### Adjusting biaxial strain in the (110) plane to reach a set density for Mg3CdO4 (Pm-3m)

This report covers a search for the biaxial strain in the (110) plane that gives Mg3CdO4 (Pm-3m) a density of 4.74 g/cm³ within 0.01 g/cm³, based on PBEsol calculations in VASP. Runs can only be made at the following settings: -1, 0, +1 and +2 %.

A first run at 0 % gives a value of 4.88 g/cm³.

The result so far is too high, and stretching a crystal usually lowers its density. On that basis the search continues with +2 %, which returns 4.74 g/cm³. This is within tolerance of the target, and the search ends.